The search covers 11 crystals that contain sodium, with a target effective hole mass of 4.36 mₑ and a tolerance of 0.10 mₑ. The effective hole mass of one candidate at a time is calculated with PBEsol in VASP 6.6.1. The minimum direct gap of each candidate is known from earlier calculations and is listed below.

| candidate | minimum direct gap (eV) |
|---|---|
| NaInS2 (R-3m) | 2.0 |
| NaHfCuN2 (P-4m2) | 0.9 |
| K3Na3Cu6As4 (Cm) | 0.7 |
| NaIrS2 (P-3m1) | 1.2 |
| Na2CdSiS4 (I-42m) | 2.4 |
| Na2AlGaO4 (P-3m1) | 1.5 |
| NaLuC4 (Cm) | 2.9 |
| NaGaSe2 (R-3m) | 0.9 |
| NaLiTa2Ge2O10 (C2) | 3.4 |
| Na2Zn2SeC (P4mm) | 0.7 |
| Na2Cd3Te4 (P-43m) | 0.9 |

In earlier results for crystals that contain sodium, the effective hole mass is mostly larger when the minimum direct gap is larger. This relation is used to select the next candidate.

1. The calculation for NaLuC4, chosen first, gives an effective hole mass of 3.44 mₑ.
2. Too low. Moving to a larger minimum direct gap, the next candidate is NaLiTa2Ge2O10 (3.4 eV), with a result of 4.39 mₑ.

The result agrees with the target of 4.36 mₑ within the tolerance. The search ends with this crystal.